Finding the share of S replaced by Se that gives BiSbS3 (single layer) the formation energy we want

We want the share of S replaced by Se at which the formation energy of BiSbS3 (single layer) reaches -0.319 eV/atom, within 0.002 eV/atom, and we find it with PBE calculations in VASP. The runs are limited to 0, 33.3, 55.6, 88.9 and 100 %, and nothing in between.

At 55.6 %, our first calculation gives -0.304 eV/atom.

That is too high, and one run doesn't tell us which way to go, so we try 0 % next, which gives -0.280 eV/atom.

If we draw a straight line through the last two points, it reaches the target near 90 %. We run the closest available setting, 88.9 %, and get -0.319 eV/atom.

That falls inside the tolerance around the target, and we are done after three runs.